The task is to pick out, from 11 crystals that contain niobium, a crystal whose formation energy is -0.17 eV/atom within 0.03 eV/atom. Each candidate is calculated in turn with PBEsol, using GPAW 26.7.0. The table below lists the volume per atom for each candidate, taken from earlier calculations.

| candidate | volume per atom (Å³) |
|---|---|
| TiNbAl3IrRu4 (Amm2) | 13.993 |
| Hf2Nb3SiCN3 (Imm2) | 12.243 |
| NbW4 (C2/m) | 15.972 |
| Nb6InSn (Pm-3) | 18.118 |
| Nb3Co3SiGe2 (P-6) | 13.603 |
| Ta2NbC3 (P-3m1) | 10.966 |
| ZrNb3Si4 (Pm) | 15.649 |
| NbWSi3Ge (Amm2) | 14.278 |
| Nb4Al2CN (P-3m1) | 14.033 |
| NbAg2Rh (P4/mmm) | 16.102 |
| Nb6SiPb (Pm-3) | 17.421 |

Among crystals that contain niobium, a larger volume per atom has mostly gone with a higher formation energy in earlier results. That helped decide which candidate to try.

Starting with Nb4Al2CN, the result was -0.72 eV/atom.

That is too low, so the next candidate has a larger volume per atom: Nb6SiPb, with 17.421 Å³. It gave -0.16 eV/atom.

That matches the target of -0.17 eV/atom within the tolerance, so this is the crystal I was looking for. It took two runs to find it.